Out of 16 films with (11-20) faces that contain arsenic, which one has an ionisation energy of 4.908 eV within 0.030 eV? Candidates are calculated one at a time with PBE in GPAW to answer this.

For each candidate, the mean nearest-neighbour distance is known from previous calculations and is shown below.

```
candidate          crystal structure    film  mean nearest-neighbour distance (Å)
GaIn2Sb2As(11-20)               P3m1   9.0 Å                                 2.67
Ga2AsP(11-20)                    R3m  11.8 Å                                 2.41
Ga3As2P(11-20)                  P3m1   5.9 Å                                 2.43
AlIn2SbAs2(11-20)               P3m1   8.7 Å                                 2.60
ZnGeAsP(11-20)                   R3m   4.0 Å                                 2.34
AlInSbAs(11-20)                  R3m   8.8 Å                                 2.57
AlBAs2(11-20)                    R3m   7.4 Å                                 2.16
AlInAsP(11-20)                   R3m   8.2 Å                                 2.45
Al2BAs3(11-20)                  P3m1   3.8 Å                                 2.21
GaInAs2(11-20)                   R3m   4.2 Å                                 2.49
MgSnAs2(11-20)                   R3m   6.4 Å                                 2.58
PbAs2O6(11-20)                 P-31m  10.0 Å                                 1.89
In2AsP(11-20)                   P3m1   8.6 Å                                 2.57
AlGa2AsP2(11-20)                P3m1   3.9 Å                                 2.35
Ga2InAs3(11-20)                 P3m1   8.4 Å                                 2.51
Al3AsP2(11-20)                  P3m1   9.9 Å                                 2.38
```

Among films with (11-20) faces that contain arsenic, earlier results indicate that a larger mean nearest-neighbour distance usually goes with a lower ionisation energy. That trend is used to guide the search. Starting with Ga2AsP(11-20), the calculation gives 5.119 eV. Being too high, this calls for a candidate with a mean nearest-neighbour distance that is larger. Ga2InAs3(11-20), at 2.51 Å, gives 4.962 eV. That is too high, so the next candidate should have a mean nearest-neighbour distance that is larger: AlInSbAs(11-20), with 2.57 Å. It gives 4.931 eV. This is the one we were after, which ends the search after three runs.